The search seeks, among 12 films that contain gallium, one with an ionisation energy of 5.30 eV to within 0.03 eV, calculating each candidate in turn with PBE in VASP 6.6.1. Earlier calculations give the following mean nearest-neighbour distances for the candidates.

| candidate | crystal structure | film | mean nearest-neighbour distance (Å) |
|---|---|---|---|
| GaSb(110) | zinc blende | 4.4 Å | 2.6466 |
| Al5Ga5In5As9P6(010) | – | 10 Å, P at the surface | 2.4636 |
| GaInO3(0001) | R-3 | 4.8 Å | 2.0186 |
| GaSe(11-20) | NiAs type | 7.7 Å | 2.5955 |
| Al4GaAs5(11-20) | R3m | 4.1 Å | 2.4177 |
| Ga2SbAs(010) | Pmc2_1 | 7.3 Å | 2.5495 |
| GaAs(110) | zinc blende | 12.2 Å | 2.4737 |
| GaN(10-10) | wurtzite | 11.2 Å | 1.9107 |
| AlGa3AsP3(010) | Cm | 7.9 Å | 2.3698 |
| Ga5As3P2(11-20) | R3m | 6.0 Å | 2.4107 |
| InGaZnO4(11-20) | R3m | 5.0 Å | 1.9572 |
| AlGa2AsP2(010) | – | 12 Å, As at the surface | 2.3745 |

The choice is guided by earlier results for films that contain gallium, in which the ionisation energy is mostly lower where the mean nearest-neighbour distance is larger. Ga2SbAs(010) is taken first and gives 4.46 eV. Too low, so the search turns to a smaller mean nearest-neighbour distance, choosing GaInO3(0001) (2.0186 Å), which gives 5.28 eV. It is thus the crystal sought, found after two runs.